One candidate at a time, LDA calculations in Quantum ESPRESSO 7.5 give the interlayer binding energy of 11 sheets that contain selenium, with the aim of reaching 0.185 J/m² within 0.010 J/m². The following table lists the layer spacing of each candidate, taken from earlier calculations.

| candidate | form | layer spacing (Å) |
|---|---|---|
| SnSe2 | turned 180°, Se over Se | 6.9031 |
| MoSe2 | turned 180°, Se over Se | 7.0671 |
| Ga2TeSe | turned 180°, Te over a hollow | 7.9223 |
| NbSe2 | turned 180°, Se over a hollow | 6.0496 |
| PtSe2 | turned 180°, Se over Se | 6.2803 |
| PtTeSe | turned 180°, Te over Te | 5.2671 |
| WSeS | turned 180°, S over W | 6.2256 |
| MoTeSe | parallel, Se over a hollow | 6.6527 |
| ZrSeS | turned 180°, S over S | 5.9094 |
| NbTeSe | turned 180°, Se over a hollow | 6.3378 |
| WSe2 | turned 180°, Se over a hollow | 6.5650 |

Since earlier results for sheets that contain selenium show that those with a larger layer spacing mostly have a lower interlayer binding energy, the layer spacing of each candidate offered a guide to where its interlayer binding energy would lie.

1. The first candidate is PtSe2, and its interlayer binding energy comes out as 0.086 J/m².
2. This is below the target, and ZrSeS is chosen next for its smaller layer spacing of 5.9094 Å. It yields 0.184 J/m².

The crystal therefore meets the condition, and no further candidates need to be checked.